Calculations with PET-OMAD-S in UPET tell us at which share of Si replaced by Sn the longitudinal speed of sound of SiGe (zinc blende) equals 4.260 km/s within 0.080 km/s. The available runs use 0, 25, 50, 75 and 100 %, and nothing lies in between.

The first run, at 50 %, gives 4.477 km/s.

The result lies above the target, and one run leaves the direction open. We therefore calculate at 75 % and find 4.066 km/s. Between 50 % and 75 %, which sit next to each other among the settings, the result crosses 4.260 km/s. Neither value lies within the tolerance, so the search ends without a match. 75 % gives the nearest result, 4.066 km/s. Interpolating linearly, the target falls at about 63 %.